This section asks which strain along [110] under uniaxial stress gives BP (zinc blende) a mean nearest-neighbour distance of 1.956 Å, within 0.001 Å, and answers it with r2SCAN calculations in GPAW. Calculations can be done at -3, -2, -1 and 0 % and at no other setting.

At 0 %, the first run gives 1.965 Å. It is known that stretching a crystal usually moves its atoms apart. With the current value too high, the search continues at −1 %, which yields 1.956 Å. This is within the tolerance, and the search ends.